Using rVV10 in VASP 6.6.1, runs at several settings of the share of S replaced by Te are made until the mean nearest-neighbour distance of WS2 (P6_3/mmc) lies within 0.0060 Å of 2.5911 Å. The available settings are limited to 0, 37.5, 62.5, 75 and 100 %.

At 75 %, the first run yields 2.6081 Å. This exceeds the target. A second run at 37.5 % is needed to find the direction, and it gives 2.5192 Å. A straight line through the two latest runs meets the target at roughly 68 %. The next run is therefore at 62.5 %, the nearest available setting, giving 2.5776 Å. The results for 62.5 % and 75 %, two neighbouring settings, lie on either side of 2.5911 Å and both miss the tolerance. The best available setting is 62.5 %, giving 2.5776 Å. By linear interpolation, the target corresponds to approximately 68 %.

Below, the runs described in this section are listed in the order of execution.

```json
[
  {"share replaced (%)": 75, "mean nearest-neighbour distance (Å)": 2.6081},
  {"share replaced (%)": 37.5, "mean nearest-neighbour distance (Å)": 2.5192},
  {"share replaced (%)": 62.5, "mean nearest-neighbour distance (Å)": 2.5776}
]
```